Which thickness of a film with (110) faces sets the electron affinity of LiInTe2 (I-42d) to a given value

For LiInTe2 (I-42d), I searched for the thickness of a film with (110) faces that gives an electron affinity of 3.70 eV within 0.01 eV, using HSE06@PBE in GPAW. All calculations use structures relaxed previously with PBE. The setting can only take the values 6.9, 9.2, 11.5 and 13.8 Å.

Starting at 13.8 Å gives 3.76 eV. Result of the first run is too high, and it was taken at the outermost setting. The search therefore continues on the only side left, with 9.2 Å, giving 3.70 eV. That is close enough to 3.70 eV to be within the tolerance, so no further runs are needed.